# Setting the strain normal to the plane of CoCuAg2 (Pmm2) by biaxial strain in the (001) plane

At what biaxial strain in the (001) plane does the strain normal to the plane of CoCuAg2 (Pmm2) reach 1.752 %, within 0.400 %? Calculations with PET-OMat-S in UPET 0.3.1 answer this. The available settings are -3, -1.5, +1.5 and +3 %. No others can be computed.

The first setting tried is +1.5 %. It yields −1.720 %.
Current value: too low. Because a crystal that is stretched in a plane usually gets thinner across it, we move to −1.5 %. Result: 2.003 %.
This is within the tolerance. The search ends.